## Target effective electron mass: a search among crystals that contain arsenic

Among 10 crystals that contain arsenic, we look for one whose effective electron mass lies within 0.030 mₑ of 0.890 mₑ. The calculations use GPAW 26.7.0 at the r2SCAN+D3(BJ) level, one candidate at a time. Before these calculations, all structures had been relaxed with r2SCAN.

For reference, the table below lists the minimum direct gap of every candidate, taken from earlier calculations.

| candidate | minimum direct gap (eV) |
|---|---|
| Al4As3P (Pmm2) | 1.8 |
| Al3As2P (P3m1) | 2.7 |
| CsCdAs3O6 (R3) | 3.2 |
| CsZnAs3O6 (R3) | 3.5 |
| Al2Ga4As3P3 (P3m1) | 1.3 |
| LiAsSe2 (C2/m) | 0.5 |
| CsHgAs3O6 (R3) | 2.3 |
| Al6SbAs3P2 (P3m1) | 0.9 |
| In5As3P2 (Imm2) | 0.4 |
| Al2SbAs (P3m1) | 0.9 |

In earlier results for crystals that contain arsenic, crystals whose minimum direct gap is larger mostly have an effective electron mass that is larger as well. This trend steers the search. The first candidate is LiAsSe2, with a calculated effective electron mass of 0.412 mₑ. Too low. The next choice is Al4As3P, whose minimum direct gap of 1.8 eV is larger, and it yields 0.303 mₑ. Unexpectedly, Al4As3P moves the result away from the target, indicating that more than the minimum direct gap is at work. Further candidates are therefore calculated. Since the value is too low, CsCdAs3O6 is tried next because of its larger minimum direct gap of 3.2 eV. Its result is 0.896 mₑ. That matches the target within the tolerance, and the search stops.